On the shear strain between [0001] and [1-100] required for a given mean nearest-neighbour distance of InAs (wurtzite)

The question considered here is which shear strain between [0001] and [1-100] gives InAs (wurtzite) a mean nearest-neighbour distance of 2.6092 Å, to within 0.0006 Å. It is answered with r2SCAN0 calculations carried out in VASP 6.6.1. The set of settings at which calculations were possible is limited to 0, +2.25, +4.5 and +6.75 %.

Calculated at 0 %, the value is 2.6207 Å. A value that is too high at an extreme setting leaves only one direction open. Accordingly, +4.5 % was examined next, and it gave 2.6130 Å. A straight line through the preceding two runs meets the target at approximately +6.7 %. Since +6.75 % is the nearest setting available, the calculation is made there, giving 2.6094 Å. The result is therefore within the tolerance, and the search concludes.